**Search over share of C replaced by Si for a given mean nearest-neighbour distance of Nb2CO (Imm2)**

This search varies the share of C replaced by Si for Nb2CO (Imm2). The target mean nearest-neighbour distance is 2.31 Å, within 0.01 Å. Each run is a calculation with PBEsol in VASP 6.6.1. The available settings are 0, 33.3, 66.7 and 100 %. No other setting can be run.

The search starts at 33.3 %. The result is 2.24 Å. Too low. With one run, the way to go is unclear. The second run, at 66.7 %, gives 2.26 Å.

The step helped, but more is needed. At 100 %, the run gives 2.33 Å. Settings 66.7 % and 100 % are neighbours. Their results bracket 2.31 Å, but neither lies within the tolerance. No setting in between is available. Best result: 100 %, with 2.33 Å. Estimate from a straight line: about 90 %.

The table lists all runs in the order in which they were made.

<table>
<tr><th>share replaced (%)</th><th>mean nearest-neighbour distance (Å)</th></tr>
<tr><td>33.3</td><td>2.24</td></tr>
<tr><td>66.7</td><td>2.26</td></tr>
<tr><td>100</td><td>2.33</td></tr>
</table>